# Biaxial strain in the (001) plane and the density of Ba2HfTiO6 (Fm-3m): locating a target value

Exercise: at which biaxial strain in the (001) plane does the density of Ba2HfTiO6 (Fm-3m) reach 7.01 g/cm³, within 0.02 g/cm³? We answer this with calculations using PET-OMat-S in UPET. Only the following settings can be computed: 0, +0.8, +1.6 and +2.4 %.

First, a run at 0 %. This gives 7.11 g/cm³. The value so far is too high. We know that stretching a crystal usually lowers its density. So the next setting is +1.6 %, on the side this points to. It gives 6.96 g/cm³. A linear estimate from the last two runs gives about +1.07 %. The nearest available setting is +0.8 %. There we get 7.04 g/cm³. The settings +0.8 % and +1.6 % are neighbours. The target 7.01 g/cm³ lies between their results, but neither result is within the tolerance. The closest is +0.8 %, with 7.04 g/cm³. A straight line between the two results reaches the target at about +1.10 %.